### Identifying a crystal with a specified lattice parameter a among crystals with the rock-salt structure that contain sulfur

Which of 8 crystals with the rock-salt structure that contain sulfur has a lattice parameter a of 5.371 Å, within 0.030 Å? Candidates are calculated one at a time with rSCAN in GPAW. Each candidate is listed below with its known mean atomic mass.

```
candidate	mean atomic mass (u)
MgS	28
GeS	52
SrS	60
PbS	120
BaS	85
SnS	75
LaS	85
YS	60
```

Among crystals with the rock-salt structure that contain sulfur, a higher mean atomic mass has mostly gone together with a larger lattice parameter a in earlier results, and the choice was made accordingly.

Starting with LaS, the calculated lattice parameter a is 5.884 Å.

Since the value is too high, the next candidate should have a lower mean atomic mass. GeS (52 u) is chosen and gives 5.381 Å.

Since the result agrees with 5.371 Å, this crystal is the one that was looked for.